We seek the share of Sn replaced by Nb at which the lattice parameter b of SnSeS (C2/m) reaches 3.7026 Å within 0.0020 Å, using calculations with CHGNet 0.3.0+D3(BJ) in the chgnet package. Computations were restricted to 0, 8.33, 12.5 and 25 %.

At 8.33 %, the first run yields 3.7341 Å. Too high, but with one run the direction is unknown. A second run at 25 % gives 3.7039 Å. This is within tolerance of the target, and the search ends.